The question was which of 14 crystals that contain lanthanum has a density of 8.17 g/cm³, within 0.10 g/cm³. The density had to be calculated with PBEsol in SIESTA for one candidate at a time. The mean atomic mass is already known for every candidate and is listed below:

| candidate | structure | mean atomic mass (u) |
|---|---|---|
| LaAl2FeO6 | Fm-3m | 34.5 |
| LaScO3 | R-3c | 46.4 |
| LaGaAu2O4 | C2/m | 83.3 |
| LaSc6InN8 | C2/m | 39.7 |
| CaLa2SiO6 | R-3 | 44.2 |
| LaLuAl2O6 | Fm-3m | 46.4 |
| La3Pb | Cu3Au type | 156.0 |
| LaV2BiO6 | R32 | 54.6 |
| La2LuYO6 | Pm | 63.8 |
| La2Mg7Cd | C222 | 56.0 |
| LaSc4InN6 | C2/m | 43.1 |
| LaCuPS | P4/nmm | 66.4 |
| LaRu2 | cubic Laves | 113.7 |
| La2YTaO7 | Cmmm | 60.0 |

Among crystals that contain lanthanum, a higher mean atomic mass has mostly gone together with a higher density in earlier results, and this guided the search.

The first calculation, for La2Mg7Cd, gave 3.53 g/cm³.

The result being too low, the next candidate was La3Pb, which has a higher mean atomic mass (156.0 u). It gave 8.15 g/cm³.

The search can stop here, as this crystal matches the target value, 8.17 g/cm³.